The goal was to find, among 12 crystals of four elements, a crystal with a density of 7.5 g/cm³, give or take 0.3 g/cm³. Candidates were calculated one by one with LDA in VASP 6.6.1.

Before the search, the mean atomic mass was on hand for all candidates:

\begin{tabular}{lr}
\hline
candidate & mean atomic mass (u) \\
\hline
TiNi2PdGe4 (Pm) & 70.3 \\
Y2GaInS6 (P-6m2) & 55.5 \\
Sr2TaBiO6 (I4/m) & 66.1 \\
Al3Ga3Sb4As2 (Pmm2) & 77.2 \\
EuSiCO (P3m1) & 52.0 \\
NiAuPdSn (P3m1) & 120.2 \\
Cd3TeSeS (Imm2) & 96.0 \\
ZnGeAsP (I2\_12\_12\_1) & 61.0 \\
ZnCu2SiSe4 (I-42m) & 67.1 \\
CuAgAuSn (F-43m) & 121.8 \\
Cd4Te2SeS (C2/m) & 102.0 \\
Na2Ag2TeSe (P4mm) & 78.0 \\
\hline
\end{tabular}

Earlier results for crystals of four elements showed that those with a higher mean atomic mass mostly had a higher density, and this guided the choice. The calculation for CuAgAuSn, the first candidate, gave 12.2 g/cm³. The value was too high, pointing to a lower mean atomic mass. The next candidate, Na2Ag2TeSe with 78.0 u, gave 5.9 g/cm³. A straight line through the last two results put the target at a mean atomic mass of about 89.1 u. Of the remaining candidates, Cd3TeSeS came nearest, with 96.0 u, and it gave 5.7 g/cm³. Contrary to the rule of thumb, Cd3TeSeS took the value further from the target. The mean atomic mass alone did not decide the outcome, and the search continued. With the result too low, the next pick was NiAuPdSn, whose mean atomic mass was higher at 120.2 u. It gave 11.6 g/cm³. Joining the last two results with a straight line suggested a mean atomic mass near 103.4 u. Cd4Te2SeS, at 102.0 u, was the nearest remaining choice and gave 7.3 g/cm³. This crystal met the target, and the search ended there.